Which of the crystals that contain tellurium has the longitudinal speed of sound I want?

Which of 11 crystals that contain tellurium has a longitudinal speed of sound of 3.55 km/s, within 0.06 km/s? I calculated the longitudinal speed of sound with Stillinger-Weber in LAMMPS, one candidate at a time. For each candidate, the volume per atom is known from earlier calculations. Here are the values.

| candidate | structure | volume per atom (Å³) |
|---|---|---|
| Zn3Cd3Te4S2 | Pm | 27.91 |
| Zn4TeSe2S | P1 | 23.56 |
| ZnCd2Te3 | I-4m2 | 31.99 |
| Cd2Hg2Te3S | Pm | 31.35 |
| Zn2HgTe2Se | P3m1 | 27.89 |
| Zn2TeSe | Pmc2_1 | 25.62 |
| ZnCd2HgTe4 | P3m1 | 32.36 |
| Cd2TeSe | R3m | 30.72 |
| Zn5Te2Se3 | Imm2 | 25.03 |
| Zn3CdTe2Se2 | Cmm2 | 26.81 |
| Zn4Te2SeS | Pmm2 | 24.94 |

Earlier results for crystals that contain tellurium show that those with a larger volume per atom mostly have a lower longitudinal speed of sound, and I used this to guide my choice.

I began with Zn3CdTe2Se2 and got 4.27 km/s. Since the value is too high, I chose Cd2TeSe, with a volume per atom of 30.72 Å³, which is larger. The result is 3.70 km/s. A straight line through the last two results puts the target at a volume per atom of about 31.75 Å³. Of the remaining candidates, ZnCd2Te3 comes nearest (31.99 Å³), and it gives 3.53 km/s. This is the crystal I was looking for, and the search ends after three runs.